At which biaxial strain in the (11-20) plane does the band gap of MnNiO3 (R-3) reach 1.63 eV, within 0.01 eV? We answer this with PBE+U calculations in SIESTA. All crystal structures had been relaxed with PBEsol before these calculations. The available settings are -2.4, -1.6, -0.8 and 0 %. No other settings can be run.

We start at 0 %. The result is 1.70 eV. The first run used an end setting and gave a value that was too high. Only settings on one side remain. The next is -0.8 %, which gives 1.67 eV. The linear estimate is about -1.87 %. We use -1.6 %, the nearest setting, and obtain 1.63 eV. This is within the tolerance, so the search ends.